## Locating a wanted shear modulus among crystals that contain potassium

The task is to find, among 11 crystals that contain potassium, a crystal whose shear modulus lies within 3 GPa of 86 GPa. Candidates are calculated one after the other with MACE-MPA-0+D3(BJ) in MACE.

Earlier calculations provide the formation energy for every candidate, as listed in the table.

```
candidate  structure  formation energy (eV/atom)
KScSn2O6        Amm2                       -2.19
KNaLi2Te2       Pmma                       -1.06
KBiS2           R-3m                       -0.95
K8SeO3         Pm-3m                       -1.13
RbKSn2O3        R-3m                       -1.62
K2Hg2SbP       P-6m2                       -0.27
KBH8O7           P-1                       -1.43
K3TaSb2O9      P-3m1                       -2.17
KYS2            R-3m                       -2.04
KGdTeSe          R3m                       -1.62
KLaHf2O6      P4/mmm                       -3.54
```

Since earlier results for crystals that contain potassium show that those with a higher formation energy mostly have a lower shear modulus, the formation energy of each candidate offered a guide to where its shear modulus would lie.

For the first candidate, KNaLi2Te2, the calculated shear modulus is 12 GPa.

The result is too low. Turning to a lower formation energy, the next candidate is KLaHf2O6 (P4/mmm) (-3.54 eV/atom), which gives 92 GPa.

The result is too high. Turning to a higher formation energy, the next candidate is KScSn2O6 (-2.19 eV/atom), which gives 64 GPa.

For reference, the formation energy sought lies in the interval from -3.54 eV/atom to -2.19 eV/atom, as follows from the results so far and the rule used to choose candidates. The untried candidates all lie outside this interval. The search therefore closes without a match, and the closest computed value is 92 GPa, for KLaHf2O6 (P4/mmm).